This search covers 10 crystals of space group C2/m. The goal is a band gap of 0.47 eV, within 0.10 eV. Candidates are calculated one at a time with PBEsol in SIESTA. Structure relaxation was done separately, with r2SCAN.

We already have the mean atomic mass of each candidate. The table shows these values.

\begin{tabular}{lr}
\hline
candidate & mean atomic mass (u) \\
\hline
GaSbO4 & 42.6 \\
NiCuPd2Sn4 & 101.2 \\
Ti3TaMn4 & 68.0 \\
TaNbC2 & 74.5 \\
MgZnO2 & 30.4 \\
Na2HfZnO4 & 44.2 \\
ZrWSn2S8 & 64.1 \\
NbGaO4 & 37.8 \\
ZrHfSn2S8 & 63.6 \\
Cu2As2O7 & 35.4 \\
\hline
\end{tabular}

Among crystals of space group C2/m, a higher mean atomic mass mostly goes with a smaller band gap. This is known from earlier results. It guides the choice of candidates.

We begin with ZrWSn2S8, which gives 0.00 eV. Too low. We move to a lower mean atomic mass and choose ZrHfSn2S8 (63.6 u). The result is 0.24 eV. The result is below the target. The next candidate should have a lower mean atomic mass. We take Na2HfZnO4, whose mean atomic mass is 44.2 u. It gives 3.02 eV. The search ends here without a match. Based on the results so far and the rule that guided the search, the wanted crystal should have a mean atomic mass between 44.2 u and 63.6 u. None of the untried candidates has a mean atomic mass in that range. The closest result was that of ZrHfSn2S8, with 0.24 eV. The search took three runs in total.